For ZnAlGaO4 (Imma), the band gap is to be brought to 4.944 eV, within 0.040 eV, by choice of biaxial strain in the (100) plane. Each run is a calculation with PBE0@PBE in GPAW. The geometries come from an earlier relaxation with r2SCAN. The calculations are restricted to the settings 0, +1.5, +3 and +4.5 %.

The search begins at 0 %, where the value is 5.805 eV. The first run used a setting at one end of the range, and its value was too high. Only settings on one side remain, so the next run uses +1.5 %. It gives 5.570 eV. A straight line through the last two runs reaches the target at about +5.5 %. The nearest available setting is +4.5 %, which gives 4.951 eV. The tolerance is met, so no further run is needed.

All runs are summarised below, in the order of execution.

| strain (%) | band gap (eV) |
|---|---|
| 0 | 5.805 |
| 1.5 | 5.570 |
| 4.5 | 4.951 |